**Finding the pressure at which TiB2 (P6/mmm) reaches a target mean nearest-neighbour distance**

To determine at which pressure the mean nearest-neighbour distance of TiB2 (P6/mmm) comes to 1.942 Å (within 0.001 Å), we performed a series of PBEsol calculations with the unnamed code. Runs can be carried out only at 0, 1.5, 3 and 4.5 GPa, with no intermediate settings.

The search starts at 0 GPa with a result of 1.948 Å.
It is known that pressure usually brings the atoms closer together. As the value reached so far is too high, the search moves to the side this points to, where 1.5 GPa gives 1.945 Å.
A straight line through the last two runs reaches the target at about 3.0 GPa. The nearest available setting is 3 GPa, which gives 1.941 Å.
The result lies close enough to 1.942 Å to fall within the tolerance, and no further runs are needed.